Locating the thickness of a film with (10-10) faces that yields a desired surface energy for InN (wurtzite)

This section locates the thickness of a film with (10-10) faces at which the calculated surface energy of InN (wurtzite) equals 1.192 J/m², within 0.002 J/m². All runs use PBE in VASP. Calculations are available only at 6.2, 9.3, 12.4 and 15.5 Å.

At 9.3 Å, the initial calculation yields 1.173 J/m².

The value is too low. To learn which way to move, a second run at 15.5 Å is made, giving 1.192 J/m².

The result is close enough to the target of 1.192 J/m², so no further runs are needed.